# Selection from crystals that contain tin by volume per atom

Among 10 crystals that contain tin, a crystal with a volume per atom of 13.3 Å³ within 0.6 Å³ is sought. The candidates are calculated one after another with PET-MAD-S 1.6+D3(BJ) in UPET 0.3.1. The following table gives the mean atomic mass of every candidate, which is known in advance.

```json
[
  {"candidate": "ZrHfSn2Se8", "structure": "C2", "mean atomic mass (u)": 95},
  {"candidate": "TiSnSe4", "structure": "P3m1", "mean atomic mass (u)": 80},
  {"candidate": "Zr3SnSe6S2", "structure": "Pm", "mean atomic mass (u)": 78},
  {"candidate": "GeSn5N8", "structure": "Pm", "mean atomic mass (u)": 56},
  {"candidate": "SiSnC2", "structure": "R3m", "mean atomic mass (u)": 43},
  {"candidate": "CdSnO2", "structure": "P2_1/m", "mean atomic mass (u)": 66},
  {"candidate": "Si3SnC4", "structure": "P3m1", "mean atomic mass (u)": 31},
  {"candidate": "SnSeS", "structure": "Cm", "mean atomic mass (u)": 77},
  {"candidate": "HfSnCl8", "structure": "P2", "mean atomic mass (u)": 58},
  {"candidate": "ZrPdSn", "structure": "half-Heusler", "mean atomic mass (u)": 105}
]
```

The choice of candidates was guided by earlier results for crystals that contain tin, according to which those with a higher mean atomic mass mostly show a larger volume per atom. The search is begun with Si3SnC4, giving 11.6 Å³. The value is too low, and SiSnC2, having a higher mean atomic mass of 43 u, is therefore examined. It gives 13.1 Å³. This crystal meets the target within the tolerance and is thus the one being looked for.